The change in volume per atom of CuPt3 (Pmmm) depends on the pressure. We look for the setting that gives -2.58 %, within 0.20 %. Each run uses MEAM in LAMMPS. We can run the calculation only at 2.5, 5, 7.5 and 10 GPa.

Run one uses 10 GPa and yields -3.76 %. With the first run placed at the extreme end of the range and its result too low, the search could only move in one direction. 7.5 GPa was therefore tried next, giving -2.91 %. We are closer but not there. So we continue to 5 GPa and get -2.00 %. Two neighbouring settings, 5 GPa and 7.5 GPa, enclose the target of -2.58 %. Still, both results miss the tolerance, and no setting lies between them. We take 7.5 GPa as the closest, at -2.91 %. The straight-line estimate for the target is about 6.6 GPa.